Which of these 17 crystals that contain zinc has a transverse speed of sound of 2.44 km/s, give or take 0.04 km/s? One candidate at a time, PBEsol calculations in GPAW 26.7.0 answer that. Based on earlier calculations, the candidates have the following volume per atom:

| candidate | structure | volume per atom (Å³) |
|---|---|---|
| ZnHgS2 | P6_3mc | 22.234 |
| HfZn2 | cubic Laves | 15.779 |
| ZnTe | P6_422 | 25.003 |
| Zn4Te3Se | P-43m | 26.334 |
| ZnCu2SiS4 | I-4 | 17.677 |
| ZnO | wurtzite | 11.798 |
| ZnGeAs2 | I-42d | 22.436 |
| MgZn2SeS2 | I-4m2 | 21.338 |
| ZnTe | wurtzite | 27.738 |
| V2ZnCdO7 | C2 | 12.871 |
| Zn2HgSeS2 | P3m1 | 22.289 |
| Zn3Te2Se | Imm2 | 25.885 |
| MgZnSeS | P3m1 | 22.451 |
| ZnPb2Te2S | P-3m1 | 26.851 |
| ZnHgSeS | P3m1 | 23.822 |
| ZnCdSn2As4 | I-4 | 26.403 |
| MgZnSe2 | R-3m | 19.287 |

Among crystals that contain zinc, a larger volume per atom mostly goes with a lower transverse speed of sound, at least in earlier results. That is a useful guide here.

Starting with ZnCdSn2As4, the result is 2.23 km/s.

That is too low, so a crystal with a smaller volume per atom comes next: ZnHgSeS, whose volume per atom is 23.822 Å³. It gives 1.74 km/s.

That moved away from the target for ZnHgSeS, so the rule based on volume per atom clearly has limits. Since the result is below the target, I picked HfZn2, with a smaller volume per atom of 15.779 Å³, and got 2.43 km/s.

With that, the search is over, since this crystal meets the target within tolerance.